### Finding the share of S replaced by Se that sets the volume per atom of Bi2S3 (R-3m)

This search finds the share of S replaced by Se for which the volume per atom of Bi2S3 (R-3m) equals 27.0 Å³ within 0.2 Å³. Calculations: PBE+D3(BJ), VASP 6.6.1. The available settings are 0, 33.3, 66.7, 83.3 and 100 %. No other settings can be run.

A first calculation at 33.3 % returns 26.4 Å³. That is too low. We need a second point to see the trend and choose 66.7 %. The result is 27.4 Å³. Between 33.3 % and 66.7 % there is no further setting to try. Their results enclose the target of 27.0 Å³, yet neither meets the tolerance. The best is 66.7 %, at 27.4 Å³. A linear estimate puts the target at about 53 %.